Using ABINIT with PW91, we vary the biaxial strain in the (0001) plane for ScGaInN3 (P3m1) until its minimum direct gap comes to 1.747 eV, within 0.010 eV. Structures used here come from earlier relaxations with PBEsol. Only the settings 0, +0.75, +1.5 and +2.25 % can be computed, and the search is restricted to them.

At 0 %, the first result is 1.824 eV. Run one was made at the edge of the available settings. Its value was too high, which leaves settings on one side only. Setting +1.5 % comes next and gives 1.728 eV. Since the target falls between the values at 0 % and +1.5 %, the next run is at +0.75 %. The result is 1.781 eV. Neither +0.75 % nor +1.5 % meets the tolerance, although the target of 1.747 eV lies between their results and the two settings are neighbours. The closest result is 1.728 eV, from +1.5 %. Drawing a straight line between both results gives about +1.23 % for the target.